The task is to identify, from 11 sheets that contain silicon, a crystal whose band gap equals 1.284 eV within 0.050 eV. I proceed candidate by candidate, calculating the band gap with rVV10 in the unnamed code. I begin with the mean nearest-neighbour distance of the candidates, known from earlier calculations and given in the table below.

| candidate | form | mean nearest-neighbour distance (Å) |
|---|---|---|
| SiTe2 | single layer | 2.55 |
| MgSiTe3 | 3 layers | 2.82 |
| SiPbTeC | single layer | 2.16 |
| SiPbTeSe2 | single layer | 2.72 |
| Al2Si4O11 | 2 layers | 1.64 |
| SiSbTe3 | 4 layers | 2.64 |
| SiBiTe3 | single layer | 2.64 |
| Cr2SiGeTe6 | single layer | 2.59 |
| ScSiSe3 | 4 layers | 2.40 |
| SiS2 | turned 180°, S over a deeper S | 2.34 |
| Si2Te | single layer | 2.44 |

To choose among the candidates, I rely on a trend seen in earlier results for sheets that contain silicon: where the mean nearest-neighbour distance is larger, the band gap is mostly smaller. I began with Si2Te, for which the band gap comes out as 0.000 eV. The result is below the target. Moving to a smaller mean nearest-neighbour distance, I took SiS2, at 2.34 Å, which gives 1.286 eV. This crystal is the one sought, and two runs were enough to find it.